This section traces a search for the biaxial strain in the (11-20) plane at which the mean nearest-neighbour distance of Ta2Al3C4 (P6_3/mmc) equals 2.0512 Å, within 0.0010 Å, based on PBEsol calculations performed in Quantum ESPRESSO. Calculations are available only at the following settings: -2, -1, 0, +1 and +2 %.

Starting at 0 %, the result is 2.0479 Å.

The current value is too low, and the physics offers a clear guide here: stretching a crystal usually moves its atoms apart. Following this, the search turns to +1 %, where the value is 2.0512 Å. That result is close enough to the target, so no further runs are needed. In total the search took two runs.